The task is to find, among 12 crystals of two elements, a crystal whose minimum direct gap is 10.089 eV, within 0.300 eV. Each candidate is calculated in turn with PBE0 as implemented in VASP. All structures used here were relaxed beforehand with PBEsol.

As a guide, the known values of the mean atomic mass are listed below for each candidate.

<table>
<tr><th>candidate</th><th>mean atomic mass (u)</th></tr>
<tr><td>Si9Ge (I-4m2)</td><td>32.5</td></tr>
<tr><td>SiGe15 (Pm)</td><td>69.8</td></tr>
<tr><td>SiGe5 (P3m1)</td><td>65.2</td></tr>
<tr><td>YF3 (ReO3 type)</td><td>36.5</td></tr>
<tr><td>Hf3N4 (Fd-3m)</td><td>84.5</td></tr>
<tr><td>GaN (wurtzite)</td><td>41.9</td></tr>
<tr><td>TiO2 (P3_121)</td><td>26.6</td></tr>
<tr><td>Si5Sn (I-4m2)</td><td>43.2</td></tr>
<tr><td>CaCl2 (Pnnm)</td><td>37.0</td></tr>
<tr><td>OsS2 (Pnnm)</td><td>84.8</td></tr>
<tr><td>ScF3 (ReO3 type)</td><td>25.5</td></tr>
<tr><td>LuF3 (ReO3 type)</td><td>58.0</td></tr>
</table>

Earlier results for crystals of two elements show that those with a higher mean atomic mass mostly have a smaller minimum direct gap. This tendency guides the choice among the candidates. Starting with Si9Ge, we obtain a minimum direct gap of 1.734 eV. The result lies below the target. Moving to a lower mean atomic mass, we calculate ScF3 (mean atomic mass 25.5 u) and find 10.147 eV. No further crystals need to be examined, since this one meets the target within the tolerance.